Using r2SCAN in the unnamed plane-wave code, we calculate the mean nearest-neighbour distance of 14 crystals of two elements one at a time until we find one that reaches 2.623 Å within 0.040 Å. The table below lists the mean atomic mass of every candidate, which is known in advance.

```
candidate,mean atomic mass (u)
Cu2O (antifluorite),47.7
YC2 (I4/mmm),37.6
GeO2 (rutile),34.9
Pt3Rh (Cu3Au type),172.0
La2S3 (P-3m1),74.8
TeO3 (Pnma),43.9
TaPd3 (P6_3/mmc),125.1
TiO2 (Pbcn),26.6
GaP (NiAs type),50.3
ZnO (wurtzite),40.7
AlP (WC type),29.0
AlN (rock salt),20.5
AgPd (R-3m),107.1
IrS2 (rutile),85.4
```

Among crystals of two elements, a higher mean atomic mass has mostly gone together with a larger mean nearest-neighbour distance in earlier results. We use this trend to decide which candidate to try next.

1. The first candidate is ZnO, and the calculation gives a mean nearest-neighbour distance of 1.970 Å.
2. Since the value is too low, the search turns to a higher mean atomic mass, choosing AgPd (107.1 u). It gives 2.825 Å.
3. The straight line through the two most recent results reaches the target at a mean atomic mass of about 91.4 u. Choosing the nearest remaining crystal, IrS2 with 85.4 u, we find 2.328 Å.

So the search comes to an end without finding the crystal. If the guiding rule holds, its mean atomic mass ought to lie between 85.4 u and 107.1 u, and the results gathered so far agree with that, but no candidate we have not yet tried has a mean atomic mass in this range. The closest value we obtained was 2.825 Å, for AgPd.